The aim is a crystal among 8 crystals that contain sodium whose effective electron mass is 0.208 mₑ, within 0.020 mₑ. The effective electron mass is obtained with PBE+D3(BJ) in Quantum ESPRESSO 7.5 for one candidate after another. The crystal structures were relaxed beforehand with PBEsol. Below is the band gap of each candidate, taken from earlier calculations.

```
candidate	structure	band gap (eV)
NaLi2F3	Immm	7.66
Cs4NaLiGa2Cl12	R3m	3.26
RbK3Na4Te4	P-43m	2.08
Rb3KNa4Te4	P-43m	2.00
Na3BrCl2	P-6m2	3.99
Cs2NaGaCl6	R-3m	3.33
NaBiSeS	R3m	1.33
NaCl	rock salt	5.20
```

The choice among crystals that contain sodium is guided by earlier results. Within crystals that contain sodium, a larger band gap mostly comes with a larger effective electron mass. RbK3Na4Te4 comes first and gives an effective electron mass of 0.260 mₑ. This is too high, so a crystal with a smaller band gap is next: NaBiSeS, at 1.33 eV. It gives 0.202 mₑ. This is the crystal that was looked for, and the search ends.